At what biaxial strain in the (111) plane does the mean nearest-neighbour distance of RuSi (P2_13) reach 2.387 Å, within 0.001 Å? Calculations with PBEsol in the unnamed code answer the question. The calculations could be run only at -0.75, 0, +0.75 and +1.5 %.

We start at 0 %. The result is 2.378 Å. So far the value is too low. Physics tells us that stretching a crystal usually moves its atoms apart. That points the search toward +0.75 %. The run there gives 2.383 Å. By a linear estimate, the target lies near +1.35 %. The next run uses the closest setting, +1.5 %. It returns 2.387 Å. The value falls within the tolerance. With three runs, the search is complete.